At which strain along [010] under uniaxial stress does the volume per atom of Rb2Se3 (Cmc2_1) reach 32.12 Å³, within 0.01 Å³? Calculations with PBEsol in VASP answer this. Calculations are available only at the following settings: -2.25, -1.5, -0.75 and 0 %.

A first run at 0 % yields 32.22 Å³.

The value so far is too high. Since stretching a crystal usually gives it more volume, the next setting should lie on the side this indicates, so we try -1.5 %. It gives 32.02 Å³.

If we draw a straight line through the last two results, it meets the target near -0.75 %. We run at -0.75 %, the closest setting available, and obtain 32.12 Å³.

With this, the target of 32.12 Å³ is met within the tolerance, and the search is complete.